The aim here is to find at which strain along [010] under uniaxial stress the minimum direct gap of MgZnO2 (Cm) comes to 1.907 eV, within 0.002 eV. I answer this with TPSS calculations in VASP 6.6.1. Before these calculations, I had relaxed all structures with r2SCAN. Calculations can be carried out only at the following settings: -2.4, -1.2, 0, +1.2 and +2.4 %.

I started the search at 0 %, which gave 1.882 eV.

The result is too low, but one point cannot show the direction of change, so I added a run at +2.4 %. This gave 1.912 eV.

I next ran at +1.2 %, between 0 % and +2.4 %, whose results bracket the target. This gave 1.908 eV.

This lies within the tolerance around the target of 1.907 eV, so I ended the search after three runs.